Which of 11 crystals that contain platinum reaches a Fermi velocity of 9.8 ×10⁵ m/s within 0.3 ×10⁵ m/s? We answer this by calculating each candidate in turn with PBE in SIESTA 5.4.2. Earlier calculations give the volume per atom of each candidate, as the table lists.

```
candidate             volume per atom (Å³)
Cu3Pt (Fm-3m)                       13.002
NiPt (R-3m)                         13.541
In2Pt (antifluorite)                22.938
TiPtN2 (R-3m)                       10.705
ZnGaAgPt (F-43m)                    15.880
Cd2Pt (antifluorite)                22.346
PtRuW2 (Pmm2)                       15.271
Al2CuPt (P-3m1)                     16.645
Ga2Pt (antifluorite)                18.319
MnFeNiPt (Pmmm)                     13.239
CoNiPdPt (Pmmm)                     13.398
```

The choice follows a trend in earlier results for crystals that contain platinum: a larger volume per atom usually comes with a higher Fermi velocity.

The first candidate is NiPt, and its Fermi velocity comes out as 3.2 ×10⁵ m/s. The result falls short of the target. We therefore pick In2Pt, whose volume per atom is larger at 22.938 Å³, and obtain 11.0 ×10⁵ m/s. From a linear estimate, the target lies at a volume per atom of about 21.492 Å³. Among the candidates left, Cd2Pt is closest with 22.346 Å³, giving 11.0 ×10⁵ m/s. Too high. The next candidate, Ga2Pt, has a smaller volume per atom (18.319 Å³) and yields 9.6 ×10⁵ m/s. This crystal meets 9.8 ×10⁵ m/s, and the search concludes.